Calculations with r2SCAN, run in the unnamed code, were used to find the strain along [110] under uniaxial stress that brings the uniaxial stress of Pt2Si (I4/mmm) to 3.06 GPa, allowing a deviation of 0.70 GPa. For this question the available runs cover -2, -1, +1 and +2 % only.

The opening run is made at +2 % and comes out at 6.15 GPa.

The value so far is too high, and since more stretching needs more tensile stress, the next setting to try is -1 %, which gives -3.92 GPa.

A straight line through the last two runs reaches the target at about +1.1 %. The nearest available setting is +1 %, which gives 3.41 GPa.

The result lies within the allowed deviation from the target, so the search ends after three runs.